Here the aim was a density of 11.869 g/cm³, within 0.400 g/cm³, among 14 crystals of space group P4mm. Each candidate was calculated in turn at the PBE level in the unnamed plane-wave code. Each candidate's mean atomic mass, known in advance, appears in the table below.

| candidate | mean atomic mass (u) |
|---|---|
| TiPdBr3 | 78.8 |
| BP2 | 24.3 |
| ScBiTe3S | 111.5 |
| Zn2BeO3 | 31.3 |
| KNbO3 | 36.0 |
| ScPt3S | 132.5 |
| Zr3W4Se | 136.0 |
| Nb3B5 | 41.6 |
| Na3ScTlP3 | 51.4 |
| CaTiOs2Br2 | 104.7 |
| AlIn2Sb3 | 103.7 |
| Ca2Ta3O | 106.5 |
| OsWP3 | 93.4 |
| Sn2As2Te | 103.0 |

Earlier results for crystals of space group P4mm show that those with a higher mean atomic mass mostly have a higher density, and this trend guided the choice of candidates.

Starting with Zn2BeO3, we obtain a density of 4.057 g/cm³.

The result falls short of the target. Moving to a higher mean atomic mass, we calculated ScPt3S (132.5 u) and obtained 12.130 g/cm³.

The target is reached for ScPt3S, at 12.130 g/cm³, after two runs in total.